We look for a crystal with an effective electron mass of 0.680 mₑ, allowing 0.040 mₑ, among 16 crystals that contain bismuth. One candidate at a time is calculated with PBE in VASP 6.6.1.

The following table collects the band gap of the candidates from earlier calculations.

```
candidate               band gap (eV)
BiF3 (Fm-3m)                      4.0
Cs2NaBiI6 (Fm-3m)                 2.1
Na2Bi2TeS3 (Cm)                   1.1
YSc2BiO6 (P-6m2)                  1.3
LuBiO3 (P3m1)                     2.0
Cs2InBiBr4Cl2 (I4/mmm)            0.9
Bi2AsPO8 (C2)                     3.4
Bi3PO7 (P-1)                      2.2
Na2Bi2SeO3 (Imm2)                 1.6
CsNb2BiO7 (P4/mmm)                1.6
LaScBi2O6 (R3)                    3.0
Li2NbBiO6 (R-3)                   1.3
Al3BiSb2 (I-4m2)                  0.6
La2AlBiO6 (R-3)                   2.0
Al5Bi2Sb3 (R3m)                   0.3
AlBi3O6 (R3)                      2.3
```

Within crystals that contain bismuth, the effective electron mass has mostly been larger where the band gap is larger, according to earlier results. This rule, limited to crystals that contain bismuth, steers the choice of candidates.

We begin with Al3BiSb2. Its effective electron mass comes out as 0.039 mₑ. The result falls short, and the next choice is AlBi3O6, whose band gap of 2.3 eV is larger. It yields 1.555 mₑ. That is too high, so the next candidate has a smaller band gap: Cs2InBiBr4Cl2, with 0.9 eV. It gives 0.186 mₑ. Because this is too low, we try Bi3PO7, which has a larger band gap (2.2 eV), and obtain 0.667 mₑ. This is close enough to 0.680 mₑ, so this crystal is the answer to the search.